**Searching crystals of space group R3m that contain sulfur for a wanted bulk modulus**

I looked for a crystal among 15 crystals of space group R3m that contain sulfur whose bulk modulus is 44.8 GPa, allowing 1.0 GPa either way, using PBE+D3(BJ) in the unnamed code on one candidate at a time.

The volume per atom of each candidate is known from earlier calculations:

\begin{tabular}{lr}
\hline
candidate & volume per atom (Å³) \\
\hline
BiSbS3 & 24.570 \\
GaInSeS & 25.262 \\
Ga2In2Te3S & 30.096 \\
In4SeS3 & 26.992 \\
ReSeS & 17.844 \\
In4Se3S & 28.537 \\
As4Te3S3 & 23.186 \\
Sb2Te2S & 28.478 \\
ReTeS & 20.067 \\
In8TeSe6S & 29.744 \\
MoSeS & 18.323 \\
La4Te3S3 & 32.373 \\
MoTeS & 20.382 \\
BiSbSe2S & 26.317 \\
ScSbTe2S & 27.258 \\
\hline
\end{tabular}

For crystals of space group R3m that contain sulfur, earlier results suggest that the bulk modulus is mostly lower when the volume per atom is larger. I pick the next candidate with this in mind.

1. The first candidate is BiSbS3, and its bulk modulus comes out as 37.7 GPa.
2. To bring the value up I go to a smaller volume per atom: As4Te3S3 at 23.186 Å³ gives 44.7 GPa.

That matches the target of 44.8 GPa, so the search ends here after two runs.